Identifying a crystal with a specified refractive index among crystals of three elements

Which of 11 crystals of three elements has a refractive index of 1.90, to within 0.04? To answer this, candidates are calculated one after another with PBE, using VASP. Earlier calculations give the following values of the minimum direct gap for the candidates.

| candidate | structure | minimum direct gap (eV) |
|---|---|---|
| Mg4ZnO5 | C2/m | 3.7 |
| SrCaF4 | P4/mmm | 6.8 |
| NaSbO3 | R-3 | 2.8 |
| NaTaO3 | Pnma | 2.6 |
| GaHO2 | Pmn2_1 | 3.0 |
| CdAl2O4 | spinel | 2.7 |
| CaMgF4 | P4/mmm | 6.2 |
| SnPbO3 | Amm2 | 1.8 |
| KTlI2 | P4/mmm | 2.9 |
| SiAs2O7 | P6_3/m | 2.9 |
| Al2InP3 | P3m1 | 1.8 |

Earlier results for crystals of three elements show that those with a larger minimum direct gap mostly have a lower refractive index, and this guides the choice of candidates. The first candidate is SrCaF4, whose refractive index comes out as 1.50. The last result is too low, so a crystal with a smaller minimum direct gap was taken next: Mg4ZnO5, with a minimum direct gap of 3.7 eV. It gave 1.88. This crystal is therefore the one sought, and the search is concluded after two runs.